Crystals of space group P6_3/mmc that contain lead screened by density

Which of 13 crystals of space group P6_3/mmc that contain lead has a density of 4.197 g/cm³, within 0.300 g/cm³? We calculate the density with PBEsol in GPAW, one candidate at a time. For all candidates, the mean atomic mass is known in advance:

| candidate | mean atomic mass (u) |
|---|---|
| NaSiPb | 86.1 |
| CdSiPb | 115.9 |
| MgIn2Pb | 115.3 |
| Hf2PbC | 144.0 |
| Ti2PbC | 78.7 |
| Pb2Bi | 207.8 |
| PbTe | 167.4 |
| AgSiPb | 114.4 |
| TaPbS2 | 113.1 |
| Na2SnPb | 93.0 |
| InSiPb | 116.7 |
| Na2MgPb | 69.4 |
| Tl3Pb | 205.1 |

The choice is guided by earlier results for crystals of space group P6_3/mmc that contain lead, in which a higher mean atomic mass mostly goes with a higher density. Ti2PbC is the first candidate. Its result is 8.611 g/cm³. The value is too high. Na2MgPb, whose mean atomic mass is lower at 69.4 u, comes next and gives 4.091 g/cm³. This crystal therefore meets the target of 4.197 g/cm³, and the search is complete.